# Adjusting the strain along [110] under uniaxial stress to reach a target uniaxial stress in NbP (I4_1md)

I looked for the strain along [110] under uniaxial stress at which NbP (I4_1md) has a uniaxial stress of -2.45 GPa, allowing 0.50 GPa either way, using PET-OMAD-S in UPET. Only the settings -1.6, -0.8, +0.8 and +1.6 % can be run, and no values in between.

The starting point was +1.6 %, where the result was 5.04 GPa. With the result too high, I relied on the fact that more stretching needs more tensile stress. That points towards +0.8 %, which gave 2.52 GPa. A linear estimate from the last two runs places the target at about -0.78 %. I ran the nearest available setting, -0.8 %, and obtained -2.74 GPa. As this is within the tolerance, no further runs were needed. The search took three runs in total.

The runs described above are listed below in the order in which they were made.

```
strain (%)  uniaxial stress (GPa)
1.6                          5.04
0.8                          2.52
-0.8                        -2.74
```